### Screening of crystals that contain fluorine for a target minimum direct gap

The task was to find which of 14 crystals that contain fluorine had a minimum direct gap of 7.0 eV, within 0.2 eV. The minimum direct gap was calculated with PBE+D3(BJ) in VASP for one candidate at a time.

The mean atomic mass of each candidate was already known and is listed in the following table.

| candidate | mean atomic mass (u) |
|---|---|
| YCuCl2F2 (P4mm) | 44 |
| TeF4 (P2_12_12_1) | 41 |
| MgF2 (rutile) | 21 |
| LiMgF3 (cubic perovskite) | 18 |
| BaPbF4 (P4/nmm) | 70 |
| TaF5 (I4/m) | 46 |
| VOF3 (P2_1/c) | 25 |
| AlOF (Pmmn) | 21 |
| CsF (CsCl type) | 76 |
| YAgI2F2 (R3m) | 81 |
| K4SrSe2F2 (P4/mmm) | 49 |
| KNaF2 (R-3m) | 25 |
| RbZnF3 (cubic perovskite) | 42 |
| ScAuF4 (Cmmm) | 53 |

Since earlier results for crystals that contain fluorine mostly paired a higher mean atomic mass with a smaller minimum direct gap, this was used to decide which candidate to try.

The first candidate was BaPbF4, with a calculated minimum direct gap of 4.1 eV. The value was too low. The next candidate therefore had a lower mean atomic mass: RbZnF3, with 42 u, which gave 5.0 eV. Since the result was below the target, I moved to a lower mean atomic mass and took MgF2 (21 u). This gave 7.0 eV. The result was within the tolerance, so this crystal was the one looked for.